**The biaxial strain in the (001) plane at which GaIn3N4 (Pm) reaches a given volume per atom**

Question: at which biaxial strain in the (001) plane does the volume per atom of GaIn3N4 (Pm) reach 14.20 Å³, within 0.03 Å³? Calculations with PBEsol in VASP answer it. The set of possible settings is fixed. It consists of -2, -1, 0, +1 and +2 %.

The search begins at 0 %, with a result of 14.39 Å³. Because stretching a crystal usually gives it more volume and the current value is too high, the next setting to try is -2 %. This yields 14.06 Å³.

Draw a straight line through the last two results. It meets the target at roughly -1.2 %. Next run: -1 %, giving 14.22 Å³. That meets the tolerance, and the search stops after three runs.